# Reaching a target uniaxial stress for AlGaB2N4 (Amm2) by adjusting the strain along [001] under uniaxial stress

Which strain along [001] under uniaxial stress gives AlGaB2N4 (Amm2) a uniaxial stress of −4.9 GPa? We accept any result within 0.9 GPa. To find out, we run r2SCAN calculations in VASP. Keep in mind that only a few settings are available. They are -2, -1, +1 and +2 %.

The first run is at +1 %. It gives 4.4 GPa. The current value is too high. Here the physics helps, since more stretching needs more tensile stress. The next setting is therefore −2 %. It gives −8.3 GPa.

A straight line through the two latest points crosses the target at roughly −1.2 %. So we go to −1 %, the nearest setting. This gives −4.3 GPa. We have hit the target within the tolerance. The search is over.

Let us gather all the runs in one place. The table below shows them in the order they were made.

| strain (%) | uniaxial stress (GPa) |
|---|---|
| 1 | 4.4 |
| −2 | −8.3 |
| −1 | −4.3 |